Setting the density of FeCoSi4 (R-3m) through the pressure

For FeCoSi4 (R-3m), find the pressure that gives a density of 5.03 g/cm³, within 0.02 g/cm³. Method PET-OMat-S, program UPET. Runs are possible only at 0, 5, 10 and 15 GPa.

Start at 0 GPa, giving 4.84 g/cm³. So far the value is too low. It is known that pressure raises the density, so the next run uses 10 GPa and gives 5.07 g/cm³. The target lies between the results at 0 GPa and 10 GPa, so next is 5 GPa: 4.97 g/cm³. The search ends with no setting in tolerance. The results for the neighbouring settings 5 GPa and 10 GPa bracket the target of 5.03 g/cm³. 10 GPa comes closest, at 5.07 g/cm³. Interpolating linearly between them gives about 8.0 GPa.